**Screening crystals of space group Fm-3m by net spin moment per atom**

The task is to find which of 8 crystals of space group Fm-3m comes to a net spin moment per atom of 0.209 μB, allowing 0.006 μB. The candidates are calculated with PBEsol in SIESTA, one at a time. From previous calculations, the density of states near the Fermi level is known for all of the candidates. These values are collected in the table.

```
candidate,DOS within 0.2 eV of the Fermi level (states/eV per atom)
K2LiMnF6,0.436
Cs2LiMnF6,0.473
Sr2VMnO6,0.202
La2AlFeSe6,0.629
Ba2ScRuO6,0.335
Na2LiMnF6,0.421
Rb2LiMnF6,0.450
Fe3Pd,0.944
```

The choice of candidates was guided by a trend seen in earlier results for crystals of space group Fm-3m: those with a higher density of states near the Fermi level mostly have a larger net spin moment per atom.

Ba2ScRuO6 is calculated first, with a result of 0.251 μB. This is too high, so the next candidate has a lower density of states near the Fermi level: Sr2VMnO6, with 0.202 states/eV per atom. It gives 0.208 μB. This matches the target of 0.209 μB within the tolerance, so the search among the crystals ends here.